For LuYAl2O6 (I-42m), the pressure is sought at which the lattice parameter a amounts to 5.059 Å, with a tolerance of 0.008 Å. Calculations with r2SCAN in the unnamed plane-wave code serve to find it. The settings open to calculation are restricted to 0, 5, 10, 15 and 20 GPa.

The starting point is 0 GPa, for which 5.180 Å is found.

The value obtained so far is too high. Since pressure usually shortens the lattice parameters, the next run is made at 5 GPa, which gives 5.136 Å.

A linear estimate from the last two runs places the target at about 13.8 GPa. The run is therefore made at 15 GPa, the nearest available setting, and yields 5.060 Å.

This value lies within the tolerance of the target, so the search is concluded after three runs.